### Share of Ga replaced by Al required for a given lattice parameter a of Ga2Pt (antifluorite)

For Ga2Pt (antifluorite), the share of Ga replaced by Al is adjusted until the calculated lattice parameter a lies within 0.0010 Å of 5.9125 Å. All runs use PBEsol in the unnamed code. The set of permitted settings is restricted to 0, 12.5, 50, 75 and 100 %.

A first calculation at 0 % returns 5.9179 Å. An extreme setting was used first and gave a value above the target. The search is thus confined to the settings on the opposite side, of which 50 % is taken next. It yields 5.9006 Å. A straight line through the two most recent runs puts the target at roughly 16 %. The next run uses 12.5 %, the closest possible setting, and yields 5.9129 Å. The tolerance is met, and no further runs are needed. The search took three runs.